At what biaxial strain in the (100) plane does the volume per atom of GeO2 (rutile) reach 9.83 Å³, within 0.02 Å³? Calculations with PBEsol in Quantum ESPRESSO 7.5 answer the question. Runs were possible at a fixed set of values, namely 0, +1.5, +3 and +4.5 %.

The search begins at 0 %, which gives 9.44 Å³. A known effect guides the next step: stretching a crystal usually gives it more volume. The value so far is too low. So the search moves to +3 %. That run gives 9.69 Å³. Following a straight line through the last two points leads to about +4.7 %. The nearest setting on offer is +4.5 %, and it yields 9.83 Å³. This meets the target closely enough, and the search ends.